The goal is to find, among 9 crystals that contain tungsten, a crystal with a density of states near the Fermi level of 0.523 states/eV per atom. A deviation of 0.010 states/eV per atom is accepted. The density of states near the Fermi level of each candidate is computed separately with PW91 in GPAW. All calculations start from structures that r2SCAN had already relaxed.

The table below lists the mean atomic mass of each candidate, which is already known.

```
candidate  structure  mean atomic mass (u)
PtIrRuW         Pmm2                168.05
PtIrWMo         Pmm2                166.77
ZrTi2WSi4       Pmm2                 60.39
HfTiW2Si4       Pmm2                 88.30
WAs           I4_1md                129.38
Ta5W3           P2/m                182.03
NbPtIrW         Pmm2                166.01
W4MoN5            Cm                 90.13
TaPtIrW         Pmm2                188.02
```

Among crystals that contain tungsten, a higher mean atomic mass mostly goes with a higher density of states near the Fermi level. The search uses this rule to choose the next candidate.

We start with TaPtIrW. The calculation gives 0.682 states/eV per atom.

The value is above the target. The next candidate needs a lower mean atomic mass. NbPtIrW has 166.01 u and gives 0.698 states/eV per atom.

Contrary to expectation, NbPtIrW moved the result away from the target. The mean atomic mass is only a rough guide. With the result too high, W4MoN5 follows, having a lower mean atomic mass of 90.13 u. It gives 0.533 states/eV per atom.

This crystal fulfils the target of 0.523 states/eV per atom. The search is complete.